We look for the pressure that gives Li5BiO (F-43m) a minimum direct gap of 0.8 eV, to within 0.1 eV. Each run is a PBE+D3(BJ) calculation in ABINIT 10.8.3. All structures come from an earlier relaxation with PBEsol. Only a limited set of settings is available. It consists of 0, 2, 4 and 8 GPa.

The search begins at 0 GPa, with a result of 0.2 eV. Because the first run sat at the end of the range and came out too low, only one side can be searched. 2 GPa is tried next. It yields 0.4 eV. Right direction, too short a step. We go on to 4 GPa and get 0.5 eV. A straight line through the last two runs reaches the target near 10.0 GPa. The closest available setting is 8 GPa. It gives 0.8 eV. Close enough. The target of 0.8 eV is reached, and the search ends after four runs.